**Control of the lattice parameter a of AlIn4Sb5 (I-4) through the share of Sb replaced by As**

At what share of Sb replaced by As does the lattice parameter a of AlIn4Sb5 (I-4) come to 10.21 Å, within 0.04 Å? Calculations with PET-OMat-S in UPET provide the answer. Only a fixed set of settings could be run, namely 0, 20, 60, 80 and 100 %.

At 80 %, the first calculation yielded 9.77 Å. The value was too low. Since one run alone does not indicate the direction, a second run followed at 100 %, giving 9.63 Å. A linear estimate from the last two results puts the target near 17 %. I used the closest available setting, 20 %, which gave 10.20 Å. This falls within the tolerance, and the search was complete.